To find a crystal with an electron affinity of 3.987 eV, within 0.070 eV, among 12 films that contain sulfur, the candidates are calculated successively with r2SCAN in VASP. Relaxation of the crystal structures was carried out in advance with PBE.

The table below lists the band gap of each candidate, taken from earlier calculations.

```
candidate        crystal structure                    film  band gap (eV)
InAgS2(110)                  I-42d                   4.2 Å           2.33
KSbS2(001)                    C2/c                  14.8 Å           1.64
Zn2SeS(10-10)               P6_3mc                  10.3 Å           1.84
CdS(110)               zinc blende                  16.7 Å           1.78
MgCdS2(11-20)                 P3m1                   8.2 Å           2.93
SnPbTeS(010)                    Cm                   8.8 Å           1.18
Zr3S2O4(100)                     –   7 Å, S at the surface           1.70
MgBe2Pb2S5(100)               C2/m                   6.4 Å           1.01
PtS(101)                  P4_2/mmc                  18.3 Å           0.61
Ge2TeS(010)                     Cm                  12.1 Å           1.08
Cd3Se2S(100)                  Imm2                   4.3 Å           2.33
Be3Se2S(11-20)                   –  11 Å, S at the surface           3.60
```

Previous results for films that contain sulfur indicate that the electron affinity is mostly smaller where the band gap is larger. This relation informs the selection. The search begins with Be3Se2S(11-20), whose electron affinity is calculated to be 2.695 eV. This result is too low, so a crystal with a smaller band gap is taken next: Zn2SeS(10-10), with a band gap of 1.84 eV. It gives 4.011 eV. With this value, the crystal meets the target of 3.987 eV and the search is complete after two runs.